At which biaxial strain in the (001) plane does the volume per atom of ZrCuSi2 (P4/nmm) reach 14.91 Å³, within 0.02 Å³? Calculations with AM05 in SIESTA 5.4.2 answer this. The calculations are limited to -3, -2, -1 and 0 %.

At 0 %, the starting value is 15.08 Å³. The value so far is too high. Since stretching a crystal usually gives it more volume, the next setting is −2 %, which gives 14.77 Å³. From a straight line through the last two runs, the estimate is −1.1 %. The run at −1 %, nearest to it, gives 14.92 Å³. The target, 14.91 Å³, is met within tolerance, and the search ends.